Which of 10 crystals that contain gallium has an effective hole mass of 0.080 mₑ, within 0.020 mₑ? We calculate the effective hole mass for one candidate at a time, with PBEsol in SIESTA.

We already have the band gap for all candidates from earlier calculations. They are listed below.

| candidate | band gap (eV) |
|---|---|
| Al2Ga2BiAs3 (Fmm2) | 0.32 |
| Al4GaSb4As (Cm) | 0.77 |
| Li3GaO3 (R32) | 2.03 |
| AlGaBP3 (Imm2) | 0.64 |
| GaInSeS (Pm) | 0.82 |
| Sc3GaN4 (Pm) | 1.03 |
| AlGaInAs3 (C222_1) | 0.59 |
| AlGaInN3 (Cm) | 1.31 |
| Ga2SiSe (I-42d) | 0.97 |
| Ga2HgSe4 (I-4) | 1.00 |

We choose the next candidate with a rule from earlier results. For crystals that contain gallium, the effective hole mass is mostly larger when the band gap is larger.

Our first choice is AlGaBP3. The calculated effective hole mass is 0.284 mₑ. The value is above the target. Next comes AlGaInAs3, whose band gap is smaller at 0.59 eV. The result is 0.101 mₑ. Too high. We need a smaller band gap, so we take Al2Ga2BiAs3 (0.32 eV). It gives 0.069 mₑ. This is the crystal we want. It took three runs to find it.